From 12 crystals of space group R-3m that contain silicon, find one with a volume per atom of 12.91 Å³, to within 0.30 Å³. Candidates are calculated singly with PBE in VASP 6.6.1. Already available for every candidate is its mean atomic mass:

```
candidate  mean atomic mass (u)
Tl2Si3                       99
TaSi6                        50
Ta2SiN2                      84
TbW2Si3                     102
Zr3SiO                       64
Ta2Si2O                      87
ScSi                         37
Be2Si3                       20
MgSi3N2                      23
Si2P3                        30
LiSi2B3                      16
SiC                          20
```

To choose the next candidate, use the trend seen earlier for crystals of space group R-3m that contain silicon: those with a higher mean atomic mass mostly have a larger volume per atom. For ScSi, the first candidate, the calculation gives 19.39 Å³. Above the target: a lower mean atomic mass is needed, and LiSi2B3, at 16 u, gives 12.15 Å³. Too low. Next is MgSi3N2, chosen for its higher mean atomic mass of 23 u, and it gives 13.46 Å³. To bring the value down, Be2Si3 is taken next, since its mean atomic mass is lower (20 u). The result is 12.82 Å³. Since this result meets the target within the tolerance, this crystal is the answer.